For TiTaW2N4 (P3m1), we seek the pressure giving a volume per atom of 11.80 Å³, with a tolerance of 0.01 Å³, from PET-OMAD-S calculations carried out in UPET 0.3.1. Calculations are available only at 0, 1.5, 3, 4.5 and 6 GPa.

The calculation at 0 GPa, the starting point, gives 11.94 Å³.

The value so far is too high. Since pressure lowers the volume per atom, the next run used 3 GPa, which gave 11.80 Å³. The result meets the target of 11.80 Å³ within the tolerance, ending the search after two runs.